Screening crystals of space group Pm by density

This memo tracks a search through 13 crystals of space group Pm for a density of 4.7 g/cm³, within 0.2 g/cm³. Each candidate is run separately with PBEsol in VASP. The mean atomic mass of each candidate is already known and is listed below.

```
candidate     mean atomic mass (u)
AlIn2PN4                     42.95
Mg2Cd2TeSeS2                 68.02
Ga2InBN4                     40.14
Al2Ni2Cu3Ag3                 68.56
CoNi5PdIrSi8                 54.73
Hg4TeSe2S                   140.00
Zr3PtSi4                     72.64
Sc6Al3InN10                  30.28
Ni2AgPdSi4                   55.50
Ga2Sb2As3P                   79.84
CaHfHg3Pd7                  130.44
Ta2NbVO8                     52.81
Hg2BiSbAs2                  146.96
```

For crystals of space group Pm, earlier results point to a trend: the mean atomic mass and the density mostly rise together. So a higher mean atomic mass suggests a higher density, and we pick accordingly.

1. We start with AlIn2PN4. Its density is 5.1 g/cm³.
2. Above target, so on to Ga2InBN4, where the mean atomic mass is lower (40.14 u). It gives 6.2 g/cm³.
3. That went the wrong way. Ga2InBN4 does not follow the rule of thumb, which tells us mean atomic mass is not all that counts. On with the search. Since the value is too high, we try Sc6Al3InN10, which has a lower mean atomic mass of 30.28 u. Result: 4.8 g/cm³.

That matches the target of 4.7 g/cm³, and the search ends with this crystal.